### Finding the pressure that gives C5F4 (P2_1/c) the lattice parameter a we want

We run the unnamed code with r2SCAN+D4 on C5F4 (P2_1/c) and change the pressure until the lattice parameter a lands on 8.6109 Å, within 0.0200 Å. The settings we can actually compute are 0, 0.5, 1 and 1.5 GPa, and that is the full list.

Running first at 0 GPa, we get 8.9056 Å.

Right now we are too high. Here the physics helps: pressure usually shortens the lattice parameters. That points us to 1 GPa, which gives 8.6153 Å. We now hit 8.6109 Å within the tolerance, which finishes the search after two runs.